For NaLaZr2O6 (P4/mmm), the aim is to find the pressure at which the lattice parameter c comes to 8.298 Å, within 0.009 Å, using MACE-MPA-0 calculations in MACE. Only the settings 0, 4, 8, 12 and 16 GPa were available for the runs.

At 0 GPa, the first run yields 8.399 Å.

It is known that pressure usually shortens the lattice parameters. With the present value too high, the next run therefore uses 8 GPa, which yields 8.299 Å. Here the tolerance is met, and the search stops after two runs in total.